Using GPAW 26.7.0 at the PBE level, we search for the biaxial strain in the (001) plane at which the volume per atom of Pt2Ir (Immm) equals 15.77 Å³ within 0.03 Å³. In the present work, only the settings 0, +1, +2 and +3 % were accessible to calculation.

At 0 %, the first result is 15.21 Å³. The value obtained so far is too low. Since stretching a crystal usually gives it more volume, the next run used +2 %, which gave 15.57 Å³.

The straight line through the preceding two runs meets the target at roughly +3.1 %. At the nearest available setting, +3 %, the result is 15.77 Å³. This falls within the tolerance, and the search is accordingly concluded.